# Finding the biaxial strain in the (001) plane that gives Sn (I4_1/amd) the volume per atom I want

The question is at which biaxial strain in the (001) plane the volume per atom of Sn (I4_1/amd) reaches 27.2 Å³, within 0.1 Å³, and PET-MAD-S 1.6 calculations in UPET are used to find it. The choice is restricted to -1, 0, +1 and +2 %, since those are the only settings at which runs can be made.

A first calculation at 0 % comes out at 27.6 Å³. The value so far is too high, and since stretching a crystal usually gives it more volume, the next setting to try is -1 %, which gives 27.2 Å³. That meets the target within the tolerance, so we can stop here.